### Crystals of space group Cm that contain silicon: picking a crystal by its formation energy

Which of 10 crystals of space group Cm that contain silicon has a formation energy of -0.6837 eV/atom, within 0.0900 eV/atom? You calculate the formation energy for one candidate at a time with PBEsol in VASP 6.6.1.

Earlier calculations give the volume per atom for every candidate. We collect these values in the following table.

| candidate | volume per atom (Å³) |
|---|---|
| In2Ag2Si | 19.51 |
| Ni8Si7Ge | 11.98 |
| In2SiGeO7 | 12.48 |
| Ga2SiGeO7 | 10.86 |
| Ag2HgSiSe3O | 22.97 |
| YSc3Si6N8O6 | 11.09 |
| Y3ScSi6N8O6 | 11.48 |
| Al2SiGeO7 | 10.50 |
| TaNbW2Si5 | 14.68 |
| SiSnPb | 31.02 |

Past results for crystals of space group Cm that contain silicon guide the search. In these crystals a larger volume per atom mostly means a higher formation energy. SiSnPb comes first, with a formation energy of 0.2424 eV/atom. The result lies above the target. You move to a smaller volume per atom and pick In2Ag2Si (19.51 Å³), which yields 0.1701 eV/atom. Since the value exceeds the target, In2SiGeO7 comes next, with a smaller volume per atom of 12.48 Å³. It gives -2.0323 eV/atom. A straight line through the two latest results reaches the target at a volume per atom of about 16.78 Å³. The best match left is TaNbW2Si5 (14.68 Å³), and it yields -0.3452 eV/atom. None of the untried candidates has a volume per atom between 12.48 Å³ and 14.68 Å³, the range that the results and the search rule point to. The search therefore ends without a match after four runs. The closest value comes from TaNbW2Si5: -0.3452 eV/atom.